The question addressed by these MACE-MPA-0 calculations in MACE is at which strain along [110] under uniaxial stress the volume per atom of LuNi2B2C (I4/mmm) equals 10.48 Å³, within a tolerance of 0.01 Å³. Runs can be performed at -0.75, 0, +0.75 and +1.5 %, and at no settings in between.

A first calculation at 0 % returns 10.52 Å³.

At this point the result is too high. It is known that stretching a crystal usually gives it more volume. This points the search toward −0.75 %, where the value is 10.48 Å³. Since this falls within the tolerance, the search is finished.